The strain along [100] under uniaxial stress at which the uniaxial stress of Si3Ge (C2/m) reaches -1.3 GPa, within 0.2 GPa, was sought by calculations at the Tersoff level with LAMMPS 22 Jul 2025. The accessible settings are restricted to -1.5, -0.75, +0.75 and +1.5 %, and no runs are possible at any other value.

A first calculation was made at +0.75 %, yielding 1.2 GPa.

A value that is too high has been obtained up to this point. Since more stretching needs more tensile stress, the setting -0.75 % is selected next, and the result is -1.2 GPa.

This lies within the tolerance, and the search is ended.